### Looking among crystals that contain tungsten for a set formation energy

Which of 14 crystals that contain tungsten has a formation energy of −0.522 eV/atom, to within 0.020 eV/atom? The formation energy is calculated with PBE in Quantum ESPRESSO 7.5, one candidate at a time.

The mean nearest-neighbour distance of every candidate is already known from earlier calculations. The values are these.

```
candidate          mean nearest-neighbour distance (Å)
TaWN2 (P-6m2)                                     2.21
WMoSiN (Pmm2)                                     2.28
Ta3W (P4/mmm)                                     2.84
NbWCO (P3m1)                                      2.04
NbAgWO6 (R3)                                      1.93
TaNbWSi6 (I4mm)                                   2.66
Al3IrW (I4mm)                                     2.64
NbW4 (I4/mmm)                                     2.76
TiWSi4 (F222)                                     2.51
TaNb5W6 (Cm)                                      2.76
TiAl5CoW (P4/mmm)                                 2.65
Ni6WMo (P-6m2)                                    2.54
WMo2 (Fmmm)                                       2.74
WSnC2 (P3m1)                                      2.06
```

In earlier results for crystals that contain tungsten, the formation energy was mostly higher where the mean nearest-neighbour distance was larger. This rule, limited to crystals that contain tungsten, informs the selection.

1. The first candidate is WMo2, with a formation energy of 0.001 eV/atom.
2. Above the target, so the search moves to a smaller mean nearest-neighbour distance. TiWSi4, with 2.51 Å, gives −0.426 eV/atom.
3. Too high. The next candidate should have a smaller mean nearest-neighbour distance, so WMoSiN (2.28 Å) is tried. It gives −0.107 eV/atom.
4. For WMoSiN, the result moved away from the target rather than towards it. Mean nearest-neighbour distance is therefore not the whole story. The search continues. Since the value is too high, WSnC2 is chosen for its smaller mean nearest-neighbour distance of 2.06 Å. Its result is 0.808 eV/atom.
5. WSnC2 does not follow the guide: its result is further off. Mean nearest-neighbour distance alone does not decide the matter, and the search continues. Since the value is too high, NbAgWO6 is chosen for its smaller mean nearest-neighbour distance of 1.93 Å. Its result is −1.967 eV/atom.
6. A straight line through the last two results puts the target at a mean nearest-neighbour distance of about 2.00 Å. Of those left, NbWCO comes nearest (2.04 Å) and gives −0.526 eV/atom.

Having found the crystal that meets the target, the search stops after six runs.